We want the biaxial strain in the (001) plane that brings the density of MgTi2O5 (Cmcm) to 3.515 g/cm³, to within 0.009 g/cm³. Calculations with rigid-ion Morse in LAMMPS are used to find it. Only the settings -2, -1, 0, +1 and +2 % can be used for runs.

The search begins with a run at −1 %, which gives 3.607 g/cm³. So far the result is too high, and stretching a crystal usually lowers its density. The search therefore moves to 0 %, on the side that corrects this, and obtains 3.563 g/cm³.

A straight line through the last two runs reaches the target at about +1.1 %. The nearest setting available is +1 %, which gives 3.519 g/cm³. With that, the target is reached within the tolerance and the workflow stops.